# Searching crystals that contain tungsten for a target formation energy

I looked for a crystal among 15 crystals that contain tungsten with a formation energy of -2.1689 eV/atom, give or take 0.0900 eV/atom. Each candidate was calculated in turn with r2SCAN in the unnamed code.

For each candidate, the mean nearest-neighbour distance from earlier calculations is as follows.

| candidate | structure | mean nearest-neighbour distance (Å) |
|---|---|---|
| ZrW3N4 | Pm-3m | 2.194 |
| HfNbW2N4 | P3m1 | 2.161 |
| ZrWGe2 | P-6m2 | 2.571 |
| WSiO4 | Cmmm | 1.807 |
| WMo3O12 | P4 | 1.800 |
| W4Mo3 | I4/mmm | 2.735 |
| Ta2WN3 | R32 | 2.210 |
| TaW2Mo | F-43m | 2.763 |
| Ta2IrW | P4/mmm | 2.773 |
| TaW2Mo | Heusler | 2.763 |
| MgWSe4 | P2/c | 2.459 |
| TiAlWC | P-3m1 | 2.274 |
| ZrTiTa2W2 | Pmma | 2.767 |
| VW2SiGe5 | Cm | 2.620 |
| NbWMo2 | P4/mmm | 2.760 |

The choice follows a trend seen earlier among crystals that contain tungsten, where a larger mean nearest-neighbour distance mostly goes with a higher formation energy. I started with HfNbW2N4, which gives -0.7414 eV/atom. To bring the value down I chose WMo3O12, with a smaller mean nearest-neighbour distance (1.800 Å). It gives -2.1121 eV/atom. WMo3O12 meets the target with -2.1121 eV/atom, after two runs.